**Locating the pressure at which AlB5P6 (Amm2) reached the desired lattice parameter a**

The question was at which pressure the lattice parameter a of AlB5P6 (Amm2) would reach 6.8206 Å, within 0.0200 Å. Calculations with PBE+D3(BJ) in the unnamed plane-wave code were used to answer it. No settings other than 0, 0.5, 1 and 2 GPa could be used for the runs.

The search began at 2 GPa, where the value came out at 6.4950 Å. The value obtained so far was too low. Since pressure usually shortens the lattice parameters, the next run used 1 GPa, which gave 6.6400 Å.

A straight line through the two most recent runs met the target at roughly -0.25 GPa. Since 0 GPa was the nearest available setting, it was taken next. It gave 6.8307 Å. This lay within the tolerance of the target, and the search ended there after three runs.